Search over biaxial strain in the (001) plane for a wanted density of NbCrN (P4/nmm)

Calculations with rev-vdW-DF2 in VASP determine the biaxial strain in the (001) plane that brings the density of NbCrN (P4/nmm) to 7.87 g/cm³ within 0.01 g/cm³. Only the settings -1.5, -1, -0.5 and 0 % are available for runs.

At −1.5 %: 8.01 g/cm³.

The value so far is too high. Since stretching a crystal usually lowers its density, the next setting is −0.5 %, which gives 7.89 g/cm³.

Right direction, not far enough. Next 0 %: 7.84 g/cm³.

Between −0.5 % and 0 % the result passes 7.87 g/cm³, but neither setting is close enough. Best available: −0.5 %, 7.89 g/cm³. Estimated crossing by linear interpolation: about −0.30 %.